Among 12 crystals of space group P-4m2, a maximum zone-centre phonon frequency without LO shift of 168.85 cm⁻¹, within 10.00 cm⁻¹, is sought. Each candidate is calculated in turn with PET-OMAD-S in UPET 0.3.1.

For each candidate, the bulk modulus from earlier calculations is:

```
candidate    bulk modulus (GPa)
Cd4Te3Se                     42
GaBSb2                       69
SiGe2Pb                      54
NbAl2W5                     229
In3CuSb2Te2                  45
Al2PN                       123
InB3P4                      126
Al3InSb2As2                  54
HgCdSe2                      51
YTaGa3Ag3                    99
Si7Sn                        79
Ga3InAs4                     60
```

Among crystals of space group P-4m2, those with a higher bulk modulus have mostly had a higher maximum zone-centre phonon frequency without LO shift in earlier results, and the search uses this.

The first candidate is Ga3InAs4, with a maximum zone-centre phonon frequency without LO shift of 256.45 cm⁻¹.

This is too high, so the next candidate has a lower bulk modulus: Cd4Te3Se, with 42 GPa. It gives 168.94 cm⁻¹.

That is close enough to the target, and this crystal is the one looked for.